**Finding the strain along [11-20] under uniaxial stress at which BN (P6_3/mmc) reaches a chosen minimum direct gap**

Here the aim is to adjust the strain along [11-20] under uniaxial stress until the minimum direct gap of BN (P6_3/mmc) comes within 0.006 eV of 4.101 eV. Each run is a calculation with rSCAN in VASP. The geometry of each crystal was fixed in advance by a relaxation with rev-vdW-DF2. Only the settings -2, -1, 0, +1 and +2 % are available for the calculations.

A first calculation is made at +2 %. The result is 4.036 eV.

With the first run at an end of the range and its result too low, the remaining candidates lie on one side. 0 % is run next and gives 4.101 eV. The result meets the target of 4.101 eV within the tolerance, and no further runs are needed.